Finding a crystal with the wanted bulk modulus among crystals of space group Pm that contain tin

This page follows a search among 10 crystals of space group Pm that contain tin for a bulk modulus of 58 GPa, within 4 GPa. Each candidate gets its own PET-OMAD-S calculation in UPET 0.3.1. The table below lists the mean nearest-neighbour distance of each candidate from earlier calculations.

<table>
<tr><th>candidate</th><th>mean nearest-neighbour distance (Å)</th></tr>
<tr><td>SiGe3Sn2N8</td><td>1.84</td></tr>
<tr><td>Sc2ZnSnN4</td><td>2.05</td></tr>
<tr><td>ZnIn2SnN4</td><td>2.07</td></tr>
<tr><td>Si7SnC8</td><td>1.90</td></tr>
<tr><td>ZnGa2SnN4</td><td>1.96</td></tr>
<tr><td>Si3Ge2SnC2</td><td>2.07</td></tr>
<tr><td>MgSnPb4Se2S4</td><td>2.83</td></tr>
<tr><td>Si4GeSn3</td><td>2.45</td></tr>
<tr><td>ZnAl2SnN4</td><td>1.92</td></tr>
<tr><td>Si3Sn4C</td><td>2.29</td></tr>
</table>

We choose candidates using a trend from earlier results for crystals of space group Pm that contain tin: where the mean nearest-neighbour distance is larger, the bulk modulus is mostly lower. Our first calculation, for Si7SnC8, yields 201 GPa. Since the value is too high, we try MgSnPb4Se2S4, which has a larger mean nearest-neighbour distance (2.83 Å). It gives 53 GPa. The result is too low. Next comes Si4GeSn3, whose mean nearest-neighbour distance is smaller at 2.45 Å, and it yields 61 GPa. This crystal meets the target of 58 GPa, so the search ends after three runs.